**Finding a crystal with a chosen band gap among crystals of space group Pnma that contain oxygen**

Which of 9 crystals of space group Pnma that contain oxygen has a band gap of 5.41 eV, within 0.20 eV? We calculate the band gap with PBE in GPAW 26.7.0, one candidate at a time. The atomic positions and cell shapes were relaxed in advance, using PBEsol.

Here is the mean atomic mass of each candidate, known before the search begins.

| candidate | mean atomic mass (u) |
|---|---|
| SnTeO4 | 52 |
| PbZrO3 | 69 |
| SnSeO4 | 44 |
| YAlO3 | 33 |
| In2O3 | 56 |
| Al2SnO5 | 32 |
| ZnSnO3 | 46 |
| Li2HClO | 13 |
| SnSO4 | 36 |

Earlier results for crystals of space group Pnma that contain oxygen show that those with a higher mean atomic mass mostly have a smaller band gap. We use this to guide the choice among the candidates. The first candidate is ZnSnO3, and its band gap comes out at 1.23 eV. That is too low, so next we take a crystal with a lower mean atomic mass: Li2HClO, whose mean atomic mass is 13 u. It gives 5.28 eV. So this crystal is the one we were searching for, and we can stop here.